Selection of a crystal by defect formation energy from nitrogen interstitials in crystals that contain germanium

Among 11 nitrogen interstitials in crystals that contain germanium, one with a defect formation energy of -3.9 eV, within 0.2 eV, is sought. The defect formation energy is calculated for one candidate after another with r2SCAN in the unnamed plane-wave code. Earlier calculations give the following values of the maximum shift of a host atom for the candidates.

| candidate | crystal structure | defect | max. shift of a host atom (Å) |
|---|---|---|---|
| Si5GeN8 | R-3m | N interstitial, cell of 29 atoms | 0.496 |
| Ta2W2Si7Ge | Cm | N interstitial, cell of 37 atoms | 0.163 |
| SiGe5N8 | I-4 | N interstitial, cell of 29 atoms | 0.587 |
| Pt2SiGe | P2_1/m | N interstitial, cell of 33 atoms | 0.486 |
| Si2Ge3SnN8 | Pm | N interstitial, cell of 29 atoms | 0.503 |
| Co2SiGe | P2_1 | N interstitial, cell of 33 atoms | 0.308 |
| Cu3Ge | P6_3/mmc | N interstitial, cell of 25 atoms | 0.390 |
| Ti5Ge3 | P6_3/mcm | N interstitial, cell of 33 atoms | 0.134 |
| Ge3N4 | P6_3/m | N interstitial, cell of 43 atoms | 0.423 |
| Sc3GeN2 | P6_3/mmc | N interstitial, cell of 37 atoms | 0.183 |
| Pt8Si5Ge3 | Pm | N interstitial, cell of 33 atoms | 0.360 |

Among nitrogen interstitials in crystals that contain germanium, a higher defect formation energy is mostly seen where the maximum shift of a host atom is larger, according to earlier results. This guides the selection.

As the first candidate, the N interstitial in Ge3N4 is calculated, and its defect formation energy comes out as 4.7 eV.

The value lies above the target. The next candidate, the N interstitial in Ti5Ge3, has a smaller maximum shift of a host atom (0.134 Å) and yields -4.0 eV.

The target of -3.9 eV is met by the N interstitial in Ti5Ge3, with -4.0 eV, after two runs.